The question here is at which biaxial strain in the (001) plane the volume per atom of FeCo2NiB2 (Cm) reaches 8.898 Å³, within 0.010 Å³. We answer it with PBE calculations in VASP. You can choose from -1, 0, +1 and +2 %. Other settings cannot be run.

We start at 0 % and get 8.812 Å³. So far the value is too low, and stretching a crystal usually gives it more volume. That points to +2 % as the next setting, and it gives 8.984 Å³. Going by a straight line through the two latest results, the target should be at roughly +1.0 %. So we take +1 %, the nearest available, and obtain 8.892 Å³. The result falls within the tolerance, which completes the search.

The table below lists every run described above, in the order they were carried out.

```
strain (%),volume per atom (Å³)
0,8.812
2,8.984
1,8.892
```